This section follows a search for the biaxial strain in the (001) plane that gives Si2GeN4 (Imma) a volume per atom of 9.12 Å³, within 0.01 Å³, the volume per atom being calculated with PBE in VASP 6.6.1. It should be kept in mind that the available settings are restricted to -0.8, 0, +0.8 and +1.6 %, and no calculation can be performed between or beyond them.

The first run, at 0 %, gives 9.03 Å³.
It is known that stretching a crystal usually gives it more volume. With the current value too low, this fixes the side on which the search must continue, and the run with +0.8 % returned 9.12 Å³.
This meets the target 9.12 Å³ within the tolerance, which concludes the search after two runs.